Question: at which strain along [100] under uniaxial stress does the transverse strain of IrO2 (rutile) come to −0.706 %, within 0.090 %? I answer it with OFR2 calculations in VASP 6.6.1. The available settings are -2, -1, +1 and +2 %, and nothing in between.

I start at +1 %. It gives −0.439 %. So far the result is too high. I know that a crystal that is stretched in one direction usually shrinks across it. That points to +2 %, and there I got −0.886 %. The results for +1 % and +2 % lie on either side of −0.706 %, and these two settings are neighbours. Both are outside the tolerance, so the search stops here. +2 % comes closest, with −0.886 %. A linear estimate gives +1.6 % for the target.